This workflow looks for the strain along [1-100] under uniaxial stress that brings the density of Ga2O3 (R-3c) to 6.32 g/cm³, with a tolerance of 0.01 g/cm³. The calculations use PBEsol in VASP 6.6.1. Runs are available only at the following settings: 0, +1.5, +3 and +4.5 %.

Starting at 0 %, the calculation returns 6.39 g/cm³.

A result that is too high can be corrected with a known relation, namely that stretching a crystal usually lowers its density. Following it, the search continues at +1.5 %, which gives 6.36 g/cm³.

A straight line through the last two runs reaches the target at about +3.5 %. The nearest available setting is +3 %, which gives 6.32 g/cm³.

That is close enough to the target of 6.32 g/cm³, and the search stops after three runs.